I looked for the pressure that brings the lattice parameter a of TiOF2 (P4/mmm) to 3.8035 Å, within 0.0030 Å, using LDA in VASP and trying one setting after another. Bear in mind that the calculations can be set up at 0, 1.5, 3, 4.5 and 6 GPa and at no other settings.

At 0 GPa, the first calculation came out at 3.8563 Å. The value so far was too high, and since pressure usually shortens the lattice parameters, the next setting had to lie on the side that corrects this. I chose 3 GPa, which gave 3.8281 Å.

Drawing a straight line through the last two results puts the target at roughly 5.6 GPa. The closest setting I could use was 6 GPa, and there the result was 3.8020 Å. Since this lies within the tolerance, the search was complete after three runs.